The question is which of the 12 crystals of three elements reaches a maximum zone-centre phonon frequency without LO shift of 635.9 cm⁻¹ within 20.0 cm⁻¹. Each candidate gets its own calculation with PET-MAD-S 1.6 in UPET. The mean atomic mass of each candidate is listed below. These values are already known.

\begin{tabular}{lrr}
\hline
candidate & structure & mean atomic mass (u) \\
\hline
Li2AgF3 & I4/mmm & 29.79 \\
In8Sb3As5 & Pm & 103.65 \\
TlCdI3 & Cmcm & 139.50 \\
TaSbO5 & Pmc2\_1 & 54.67 \\
CsSnAs & P6\_3mc & 108.85 \\
Na2Li3F5 & I4/mmm & 16.18 \\
Ga2GeTe & I-42d & 84.92 \\
Nb4As3C & P3m1 & 76.05 \\
SrHgTe2 & R-3m & 135.85 \\
ScIn5N6 & Cm & 58.59 \\
AlCuAg2 & I-4m2 & 76.57 \\
HfNb2C & P6\_3/mmc & 94.08 \\
\hline
\end{tabular}

Among crystals of three elements, those with a higher mean atomic mass mostly have a lower maximum zone-centre phonon frequency without LO shift. Earlier results show this. The search uses it. The search starts with TlCdI3, whose maximum zone-centre phonon frequency without LO shift is 114.0 cm⁻¹. The result lies below the target. Next is ScIn5N6, with a lower mean atomic mass of 58.59 u. It gives 600.0 cm⁻¹. A straight line through the last two results reaches the target at a mean atomic mass near 52.61 u. The closest candidate still left is TaSbO5 (54.67 u), which gives 976.5 cm⁻¹. After three runs, the search stops here. The wanted crystal should have a mean atomic mass from 54.67 u to 58.59 u. This follows from the results so far and the search rule. No remaining candidate lies in that window. The closest result was for ScIn5N6, with 600.0 cm⁻¹.